# Control of minimum direct gap in Ge2SiN4 (Cc) by biaxial strain in the (001) plane

This memo describes a search for the biaxial strain in the (001) plane at which Ge2SiN4 (Cc) has a minimum direct gap of 3.6 eV, with a tolerance of 0.1 eV. The calculations use GLLB-SC in GPAW 26.7.0. The geometries were taken from an earlier relaxation with PBEsol. Calculations are available only at the following settings: -2.4, -1.2, 0 and +2.4 %.

An initial run is made at -2.4 % and gives 4.6 eV. The opening run was placed at the end of the range and returned a value above the target. This leaves candidate settings on one side only. The run at -1.2 % follows and yields 4.5 eV. The last step went in the right direction but not far enough. The next run, at 0 %, gives 4.3 eV. As the last step was in the right direction but too small, the setting is advanced to +2.4 %. The result is 3.6 eV. This satisfies the tolerance, and the search is concluded.

For reference, the complete set of runs is tabulated below in the sequence in which they were carried out.

```
strain (%)  minimum direct gap (eV)
-2.4                            4.6
-1.2                            4.5
0                               4.3
2.4                             3.6
```